Runs with G0W0@PBE in VASP search for the biaxial strain in the (110) plane that brings the band gap of SrF2 (fluorite) to 10.12 eV, within 0.01 eV. These calculations used structures already relaxed with PBEsol. At -1.6, -0.8, 0, +0.8 and +1.6 % a run is possible, and at no other setting.

A first calculation at -0.8 % returns 10.20 eV. That is too high. One run cannot show which way to go, so a second one follows at +0.8 %. It gives 10.12 eV. That is within the tolerance of the target, so the search ends.